## Finding the strain along [001] under uniaxial stress that gives Zn5Te4Se (Cm) a target band gap

I wanted to find the strain along [001] under uniaxial stress at which the band gap of Zn5Te4Se (Cm) reaches 1.52 eV, within 0.01 eV, using r2SCAN calculations in VASP. My runs are restricted to a fixed set of settings, namely 0, +1, +2 and +3 %.

Starting point: 0 %, result 1.64 eV. I started at the end of the available range and got a value that was too high. That leaves only the settings on one side, and I continued with +1 %, which gave 1.58 eV. From a straight line through the last two runs I expected the target near +2.0 %. The run at +2 %, the nearest setting, gave 1.52 eV. The result lies within the tolerance of the target, so no further runs are needed.